The target is a density of 8.66 g/cm³ for WMoTe2S2 (P-6m2), with a tolerance of 0.04 g/cm³. The setting varied is the pressure. Each run uses PBE+D3(BJ) in GPAW 26.7.0. Calculations are available only at 0, 2, 4 and 6 GPa.

The first run is at 2 GPa. It gives 8.41 g/cm³. A result that is too low calls for a change of setting. The change is chosen because pressure raises the density. 6 GPa is taken next. It yields 8.84 g/cm³. A straight line through the last two runs reaches the target at about 4.3 GPa. The nearest available setting is 4 GPa. It gives 8.64 g/cm³. The target of 8.66 g/cm³ is reached within the tolerance. The search ends after three runs.

All runs are collected in the following table. They appear in the order in which they were carried out.

```
pressure (GPa)  density (g/cm³)
2                          8.41
6                          8.84
4                          8.64
```